Target: a minimum direct gap of 1.492 eV for GaAlAs2 (P-4m2), within 0.020 eV. Setting: biaxial strain in the (110) plane. Method: HSE06 in the unnamed code. All geometries had been optimized with PBE before this work. Calculations are available only at -3, -1.5, 0, +1.5 and +3 %.

We start at 0 %. This gives 1.702 eV.
Too high so far. With one run, the way is unclear. We test +1.5 %, which gives 1.491 eV.
This is within the tolerance of the target, so the search stops.